## Finding the pressure that gives PbBiSbTe4 (I-4m2) the wanted density

Let's find which pressure brings the density of PbBiSbTe4 (I-4m2) to 7.9 g/cm³, within 0.1 g/cm³. The calculations use PBEsol in GPAW. Runs exist for 0, 1, 2, 3 and 4 GPa. Those are the only settings we can pick from.

So first we try 0 GPa. That gives 7.2 g/cm³. The value so far is too low. We know that pressure raises the density, so the next setting should lie on the side that corrects this. That points to 2 GPa, which gives 7.6 g/cm³. That step went the right way, but not far enough, so we go further, to 4 GPa. It gives 7.9 g/cm³. Since this is within the tolerance of the target value, there is no need for another run.